### Finding the right pressure for the lattice parameter a of SiPbAs2 (R3m)

This search looks for the pressure that gives SiPbAs2 (R3m) a lattice parameter a of 3.804 Å, within 0.006 Å. Each run is a calculation with PET-MAD-S 1.6+D3(BJ) in UPET 0.3.1. The calculations could be run only at 0, 1.5, 3 and 4.5 GPa.

A first run at 0 GPa returns 3.889 Å. So far the value is too high. Physics tells us that pressure usually shortens the lattice parameters. That points the search toward 1.5 GPa. The run there gives 3.840 Å.

A straight line through the last two runs reaches the target at about 2.6 GPa. The nearest available setting is 3 GPa, which gives 3.803 Å. It lies within the tolerance of the target. No further run is needed.